# Screening crystals of space group Pm by effective hole mass

This section describes a search over 13 crystals of space group Pm. The target is an effective hole mass of 1.331 mₑ, with a tolerance of 0.060 mₑ, and each effective hole mass is computed with LDA in CP2K, one candidate at a time. The crystal structures had been relaxed with r2SCAN before these calculations.

Earlier calculations provide the band gap of every candidate, as summarized in the following table.

```
candidate     band gap (eV)
Al7GaP8                 1.7
Sc3Ga3In2N8             1.3
MgZn5TeSe3S2            0.6
Si5Ge6Sn                0.3
AlIn3N4                 0.4
Sc3Al3GaBN8             2.4
Y3Al3Ga2N8              1.3
YGaIn2N4                0.6
Ga3In2B3N8              0.6
ScGaIn2N4               1.0
YSc4In3N8               0.8
SiGe5N8                 2.7
Al8SbAs7                1.2
```

Earlier results for crystals of space group Pm show that those with a larger band gap mostly also have a larger effective hole mass. We used this to guide the choice of candidates.

First we calculate Sc3Ga3In2N8 and obtain 0.802 mₑ. The last result falls short, so we go to Al7GaP8, where the band gap is larger (1.7 eV). The calculation gives 0.397 mₑ. Against expectation, Al7GaP8 took us further from the target. The band gap is clearly not the only factor, so we keep searching. To bring the value up, we take SiGe5N8, which has a larger band gap (2.7 eV). This gives 1.326 mₑ. This crystal is the one the search was after. Finding it took three runs in total.